The question here is which of 10 crystals of two elements has a longitudinal speed of sound of 2.5 km/s, within 0.2 km/s. The longitudinal speed of sound is calculated with PBEsol+D3(BJ) in GPAW, for one candidate at a time. Each candidate's mean atomic mass is known beforehand, as the following table shows.

| candidate | structure | mean atomic mass (u) |
|---|---|---|
| GaAs | wurtzite | 72.3 |
| CaHg | CsCl type | 120.3 |
| Al2Au | antifluorite | 83.6 |
| LiH | rock salt | 4.0 |
| Li2S | Pnma | 15.3 |
| Li2S | P6_3/mmc | 15.3 |
| BaHg | CsCl type | 169.0 |
| ZnO | rock salt | 40.7 |
| GaN | zinc blende | 41.9 |
| SrHg | CsCl type | 144.1 |

Earlier results for crystals of two elements show that those with a higher mean atomic mass mostly have a lower longitudinal speed of sound. This guides the choice among the candidates.

1. A first calculation, for Al2Au, gives 4.8 km/s.
2. The value is above the target, and the next candidate is therefore SrHg, whose mean atomic mass of 144.1 u is higher. Its result is 2.8 km/s.
3. Taking the last two results as lying on a straight line, one expects the target near a mean atomic mass of 153.2 u. We therefore calculate BaHg, whose mean atomic mass of 169.0 u is the closest left, and obtain 2.6 km/s.

This is the crystal that was sought, and the search ends here.